Finding the biaxial strain in the (001) plane that gives Al3Sb2As (Imm2) a chosen density

For Al3Sb2As (Imm2), we look for the biaxial strain in the (001) plane at which the density equals 4.14 g/cm³ within 0.01 g/cm³. Each run uses LDA in VASP 6.6.1. The calculations cover only the settings 0, +0.8, +1.6 and +2.4 %.

The search opens with a run at 0 %. It yields 4.17 g/cm³.
So far the value is too high. Given that stretching a crystal usually lowers its density, the search turns to +0.8 %, where the calculation yields 4.13 g/cm³.
With this value inside the tolerance, the search stops. It takes two runs in all.
Interpolating between the runs, we expect exactly 4.14 g/cm³ at about +0.600 %.